## Searching crystals that contain oxygen for a target minimum direct gap

Goal: find, among 12 crystals that contain oxygen, a crystal whose minimum direct gap is 4.0 eV within 0.1 eV. Calculations use TM in VASP, one candidate at a time.

Previous calculations give these formation energies for the candidates.

| candidate | formation energy (eV/atom) |
|---|---|
| CaSnO3 (R-3) | -2.417 |
| TiGeO3 (cubic perovskite) | -2.089 |
| CaPbO3 (R-3) | -1.893 |
| GeSnO3 (cubic perovskite) | -1.150 |
| Al2O3 (R3m) | -3.032 |
| La2MgGeO6 (R-3) | -3.034 |
| HfTiO4 (I4_1md) | -3.345 |
| Ti2N2O (I4/mmm) | -1.932 |
| CaGeO3 (R-3) | -2.380 |
| La2MgSiO6 (R-3) | -3.350 |
| Hf2SiSnO8 (Immm) | -2.876 |
| LaNbO4 (I4_1/a) | -3.254 |

Among crystals that contain oxygen, a higher formation energy has mostly gone with a smaller minimum direct gap in earlier results, so the choice is made with that in mind. Ti2N2O is calculated first and gives 1.1 eV. The result lies below the target, so the search moves to a lower formation energy. La2MgSiO6, at -3.350 eV/atom, gives 4.0 eV. Found it. This crystal meets the tolerance after two runs.